Picking out one of the crystals of space group Cmmm that contain oxygen by its density

Goal: find, among 13 crystals of space group Cmmm that contain oxygen, a crystal with a density of 4.2 g/cm³, within 0.1 g/cm³. We run PBEsol in VASP 6.6.1 on one candidate at a time. What we do know up front is the mean atomic mass of every candidate:

| candidate | mean atomic mass (u) |
|---|---|
| Nb3WO8 | 49.2 |
| SrPt3O6 | 76.9 |
| VTeO | 64.8 |
| Ge3SnO8 | 38.7 |
| TaBiO4 | 75.7 |
| ReW2O9 | 58.2 |
| Ba3Zr2HfO9 | 61.1 |
| VGeO4 | 31.3 |
| Ti2GeO | 46.1 |
| NbGaO4 | 37.8 |
| GeTeO4 | 44.0 |
| MoSiO4 | 31.3 |
| Mg5CuO6 | 23.4 |

Here's a helpful pattern: among crystals of space group Cmmm that contain oxygen, the mean atomic mass and the density tend to rise together. A higher mean atomic mass mostly means a higher density.

We start with SrPt3O6, and its density comes out at 10.4 g/cm³.

Too high. Next is Mg5CuO6, whose mean atomic mass is lower at 23.4 u, and it gives 4.2 g/cm³.

So the search stops here: this crystal is the one, found after two runs.